Which of 11 crystals that contain indium has a band gap of 1.860 eV, within 0.100 eV? The band gap is calculated with PBE0 in the unnamed code, one candidate at a time. The crystal structures had been relaxed with PBEsol before these calculations. Each candidate comes with its mean atomic mass, which is already known:

```json
[
  {"candidate": "AlGaIn4P6 (P3m1)", "mean atomic mass (u)": 62},
  {"candidate": "GaInAs2 (R3m)", "mean atomic mass (u)": 84},
  {"candidate": "Sc3GaIn2N6 (C2/m)", "mean atomic mass (u)": 43},
  {"candidate": "Sc3AlIn2N6 (P31m)", "mean atomic mass (u)": 40},
  {"candidate": "Sc2GaInSiO8 (Cm)", "mean atomic mass (u)": 33},
  {"candidate": "Ga2InAs3 (P3m1)", "mean atomic mass (u)": 80},
  {"candidate": "AlGaInP3 (C222_1)", "mean atomic mass (u)": 51},
  {"candidate": "In7AsP6 (Cm)", "mean atomic mass (u)": 76},
  {"candidate": "GaInCu2Se4 (I-4)", "mean atomic mass (u)": 78},
  {"candidate": "Cs2InAgF6 (Fm-3m)", "mean atomic mass (u)": 60},
  {"candidate": "AlGaIn4N6 (P3m1)", "mean atomic mass (u)": 53}
]
```

Guide for the search: in earlier results for crystals that contain indium, a higher mean atomic mass mostly came with a smaller band gap. We start with Sc3GaIn2N6 and obtain 3.750 eV. The result is too high. With a higher mean atomic mass of 62 u, AlGaIn4P6 is next and gives 2.034 eV. Too high, so we move to a higher mean atomic mass. For In7AsP6, with 76 u, the result is 1.887 eV. Its value matches the target of 1.860 eV within the tolerance, so this is the crystal we were looking for.